## Volume per atom of Ti3O5 (C2/m) as a function of biaxial strain in the (100) plane

At which biaxial strain in the (100) plane does the volume per atom of Ti3O5 (C2/m) reach 10.804 Å³, within 0.009 Å³? Calculations with r2SCAN in VASP answer this. Calculations can be done for -1, -0.5, 0, +0.5 and +1 % and for no other setting.

The first run, at +1 %, gives 10.972 Å³. The value so far is too high. We know that stretching a crystal usually gives it more volume. This points to +0.5 % as the next setting. It gives 10.920 Å³.

A straight line through the two latest points suggests −0.62 %. Running at −0.5 %, as close as the settings allow, gives 10.828 Å³. The last step went the right way but not far enough. The next run goes further, to −1 %. It gives 10.784 Å³. The target of 10.804 Å³ lies between the results for −1 % and −0.5 %. Neither result is within the tolerance. The closer one is −1 %, with 10.784 Å³. A straight line between the two results reaches the target at about −0.77 %.